# Matching a wanted volume per atom within a set of crystals that contain fluorine

Using PBE+U in VASP, we calculate the volume per atom of 11 crystals that contain fluorine one by one until a value of 11.07 Å³, within 0.20 Å³, turns up.

Here are the candidates with their known mean atomic masses:

```
candidate,structure,mean atomic mass (u)
RbV3O6F,R-3,32.1
BaVAgF6,P-31c,45.6
TlNi3F7,Imma,46.7
Sr2CrCuF10,P-1,34.3
VAg4F7,Cm,51.3
Mn3CoF8,P-4,31.3
V2O3F,C2/m,28.1
CrAu2F6,P4_2/mnm,62.2
Na2CrPtF7,Cc,38.7
KHfMnF7,Cmcm,40.6
Na2Co2O3F2,C2,27.8
```

Earlier results for crystals that contain fluorine point to a trend. A higher mean atomic mass mostly comes with a larger volume per atom, so we pick candidates accordingly.

We start with RbV3O6F. Its volume per atom comes out as 12.05 Å³. The value is above the target. A lower mean atomic mass is therefore sought, and V2O3F (28.1 u) is calculated next, giving 10.99 Å³. The value is within the tolerance, so the search ends with this crystal after two runs.